## A search among crystals of two elements for a given effective electron mass

Which of 11 crystals of two elements has an effective electron mass of 0.706 mₑ, within 0.040 mₑ? The effective electron mass is calculated for one candidate at a time, with PBE in CP2K 2026.2. These calculations start from structures relaxed with a different method, PBEsol.

Earlier calculations report the minimum direct gap for all candidates. The values are collected in the following table.

| candidate | structure | minimum direct gap (eV) |
|---|---|---|
| SiS2 | P6_222 | 1.900 |
| TiO2 | C2/m | 2.950 |
| Si3N4 | P31c | 4.810 |
| Nb2O5 | C2/c | 2.703 |
| GeO2 | P6_222 | 3.219 |
| ZnO | wurtzite | 0.802 |
| CsSi | I4_1/acd | 1.115 |
| BiF3 | Pnma | 5.248 |
| Rb2S3 | Cmc2_1 | 1.385 |
| HgP2 | P4_32_12 | 1.192 |
| Ga2O3 | Pbcn | 2.582 |

We choose candidates using a trend in earlier results for crystals of two elements. In these, the effective electron mass is mostly larger when the minimum direct gap is larger.

First, Ga2O3 is calculated. The result is 0.210 mₑ.

Too low. A crystal with a larger minimum direct gap is next. GeO2 has 3.219 eV and gives 0.391 mₑ.

By a linear estimate, the target needs a minimum direct gap of about 4.328 eV. Among the remaining crystals, Si3N4 is closest at 4.810 eV. Its result is 0.698 mₑ.

The value fits the target within the tolerance. The search ends after three runs.